The aim is to identify, among 13 crystals that contain titanium, a crystal whose formation energy is -1.794 eV/atom within 0.100 eV/atom. Candidates are calculated sequentially with vdW-DF-cx, using SIESTA 5.4.2. For each candidate, the mean nearest-neighbour distance from earlier calculations is given in the following table.

```
candidate,structure,mean nearest-neighbour distance (Å)
TiAl2Ru,F-43m,2.6544
ZrTi3Si3Ge,Pm,2.5284
Zr3Hf2Ti3N8,P2/m,2.1798
Hf2TiTe6,P-3m1,2.8465
ZrTi2VC4,Pmmm,2.1415
ZrTiSi2,Cmmm,2.6437
HfTiO4,I4_1md,1.9710
Hf2TiS6,P-3m1,2.5040
TiPd4Te6Se4,P3m1,2.6552
Hf2TiSe6,P-3m1,2.6401
Ti3SnN4Cl4,Cmm2,2.1542
TiCdCl2O2,Pmm2,2.1613
Li2TiO3,C2/c,1.9951
```

Within crystals that contain titanium, earlier results associate a larger mean nearest-neighbour distance mostly with a higher formation energy, which guides the choice.

The first calculation, for ZrTi3Si3Ge, gives -0.796 eV/atom. With the value too high, the next choice is Zr3Hf2Ti3N8, whose mean nearest-neighbour distance of 2.1798 Å is smaller. The calculation gives -2.163 eV/atom. Since the value falls short of the target, the search moves to a larger mean nearest-neighbour distance and takes Hf2TiS6 (2.5040 Å). Its result is -1.732 eV/atom. This meets the target within the tolerance, and the crystal sought is thus identified.